Calculations with GFN1-xTB in tblite 0.8.0 determine the biaxial strain in the (001) plane at which the density of Ge5Sn3 (Pm) comes to 5.45 g/cm³, within 0.01 g/cm³. The available settings are limited to -0.5, 0, +0.5 and +1 %.

Starting at 0 % gives a value of 5.49 g/cm³. So far the value was too high. The next setting, +1 %, lies on the side indicated by the fact that stretching a crystal usually lowers its density. Its result was 5.41 g/cm³. A straight line through the last two runs reaches the target at about +0.50 %. The nearest available setting, +0.5 %, gives 5.45 g/cm³. This meets the target of 5.45 g/cm³ within the tolerance, and the search stops after three runs.